Among 9 indium-doped crystals that contain cobalt, we seek one whose change in volume per atom is 2.18 %, to within 0.10 %. Runs in UPET with PET-OMat-S give the change in volume per atom candidate by candidate. Each candidate already has a calculated distance to the site's neighbours. The values are these:

```
candidate   crystal structure                                                             defect  mean distance to neighbours (Å)
Co2PdPtSi2              P-4m2                                         In-doped, cell of 24 atoms                            2.701
CoNiSi4                P4/mmm  In-doped, −1% biaxial strain in the (001) plane, cell of 24 atoms                            2.466
Co3Sn2S2                 R-3m                                         In-doped, cell of 28 atoms                            2.767
CoGe                    P2_13                                         In-doped, cell of 32 atoms                            2.749
FeCo                CsCl type                                         In-doped, cell of 32 atoms                            2.579
Co4Si3Ge                   R3                                         In-doped, cell of 32 atoms                            2.663
AlCo                   P4/mmm  In-doped, −2% biaxial strain in the (001) plane, cell of 32 atoms                            2.536
CoSi2                fluorite                                         In-doped, cell of 24 atoms                            2.473
TiCo2Sn               Heusler                                         In-doped, cell of 32 atoms                            2.652
```

In indium-doped crystals that contain cobalt, a larger distance to the site's neighbours usually comes with a smaller change in volume per atom, according to earlier results. The search relies on this.

1. We start with In-doped Co2PdPtSi2. Its change in volume per atom comes out as 1.99 %.
2. The value is too low. Next comes In-doped TiCo2Sn, with a smaller distance to the site's neighbours of 2.652 Å, and it gives -0.01 %.
3. Against the rule of thumb, In-doped TiCo2Sn lands further from the target. The distance to the site's neighbours is clearly not the only factor. Since the value is too low, we choose In-doped CoSi2, whose distance to the site's neighbours is smaller at 2.473 Å. Its result is 4.66 %.
4. From a straight line through the last two points, the target falls at a distance to the site's neighbours of about 2.568 Å. We take In-doped FeCo (2.579 Å), the nearest one left, and get 2.17 %.

The result matches the target of 2.18 % within the tolerance. This is the crystal the search looks for.